Searching crystals of space group P-4m2 for a given minimum direct gap

Which of these 15 crystals of space group P-4m2 has a minimum direct gap of 1.323 eV? We accept anything within 0.200 eV and check candidates one by one with mBJ calculations in VASP 6.6.1. The crystal structures were relaxed beforehand with PBE, and these calculations start from those structures.

The table below gives the mean atomic mass of each candidate, which we know in advance.

\begin{tabular}{lr}
\hline
candidate & mean atomic mass (u) \\
\hline
Zn2TeSe & 84.3 \\
Ti2Pt2SiGe & 97.8 \\
ScNbO4 & 33.6 \\
Pb2TeSe & 155.2 \\
ZrHfO4 & 55.6 \\
LuTaO4 & 70.0 \\
GaInSb2 & 107.0 \\
AlInAs2 & 72.9 \\
NbAlO4 & 30.6 \\
HfTiO4 & 48.4 \\
Mg2TeS & 52.1 \\
HfGeO4 & 52.5 \\
ZrHf3O8 & 62.9 \\
Ga2AsP & 61.3 \\
InAlSb2 & 96.3 \\
\hline
\end{tabular}

Earlier results give a useful rule for crystals of space group P-4m2: where the mean atomic mass is higher, the minimum direct gap is mostly smaller. We let this guide the choice.

We start with Ga2AsP, and its minimum direct gap comes out as 1.868 eV. Too high. AlInAs2, whose mean atomic mass is 72.9 u, is higher in mean atomic mass and gives 1.344 eV. This is the crystal we were looking for, so the search ends here.